For RuWO5 (I4mm), we look for the pressure at which the lattice parameter c equals 8.5804 Å within 0.0200 Å. Each run uses PBEsol in VASP. The calculations cover only the settings 0, 1.5, 3 and 6 GPa.

The first run, at 0 GPa, gives 8.6630 Å.

So far the value is too high. Given that pressure usually shortens the lattice parameters, the search turns to 1.5 GPa, where the calculation yields 8.5691 Å. Here the result reaches the target of 8.5804 Å within the tolerance, and the search ends.